# Search for the share of Ga replaced by In that sets the Young's modulus of Ga3AsP2 (Cmc2_1)

This section searches for the share of Ga replaced by In that gives Ga3AsP2 (Cmc2_1) a Young's modulus of 98 GPa, with a tolerance of 1 GPa. All runs use PET-OMAD-S, as implemented in UPET. Calculations are available only at 16.7, 66.7, 83.3 and 100 %.

A first calculation at 66.7 % gives 82 GPa.

The result is too low. With only one point the direction is unknown, so the next run is at 16.7 %, giving 98 GPa. The result lies within the tolerance, so the search stops here.